I searched for the strain along [001] under uniaxial stress at which the calculated density of states near the Fermi level of IrRuSi2 (P4/mmm) equals 0.853 states/eV per atom within 0.010 states/eV per atom. All runs used LDA (VWN) in FLEUR. The structures used here had previously been relaxed with PBE. I could run the calculations only at the following settings: -1.5, 0, +1.5 and +3 %.

My first calculation was made at 0 % and gave 0.678 states/eV per atom. As the result was below the target and its direction of change was not yet known, I tried +3 % next and obtained 0.849 states/eV per atom. The result meets the target of 0.853 states/eV per atom within the tolerance, which ended the search after two runs.